### Finding the strain along [1-100] under uniaxial stress that gives Ru4Si3Ge (R3) a chosen density

The aim is to find the strain along [1-100] under uniaxial stress at which the density of Ru4Si3Ge (R3) reaches 8.959 g/cm³, within 0.010 g/cm³. Calculations with HSE06 in the unnamed code answer this. The search is restricted to -2.4, -1.2, 0, +1.2 and +2.4 %, since runs are possible at these settings alone.

A first calculation is made at 0 %. It yields 8.858 g/cm³. It is known that stretching a crystal usually lowers its density. With the current value too low, this fixes the side on which the next setting lies. The run at -1.2 % gave 8.906 g/cm³. A linear estimate from the last two results points to about -2.5 %. The run at -2.4 %, the closest available setting, gives 8.954 g/cm³. The result meets the target of 8.959 g/cm³ within the tolerance. No further run is needed, and the search ends after three runs.